## Mean nearest-neighbour distance of Y2CuAuSb4 (P-4m2) as a function of biaxial strain in the (001) plane

PBEsol calculations in VASP locate the biaxial strain in the (001) plane that gives Y2CuAuSb4 (P-4m2) a mean nearest-neighbour distance of 2.9187 Å, within 0.0020 Å. The setup permits calculations at 0, +1, +2 and +3 % and at no other settings.

A first calculation at +1 % returns 2.9352 Å. The current result is too high, and stretching a crystal usually moves its atoms apart. The search therefore tries 0 % next and obtains 2.9198 Å. This lies within the tolerance around the target of 2.9187 Å, so the search stops after two runs.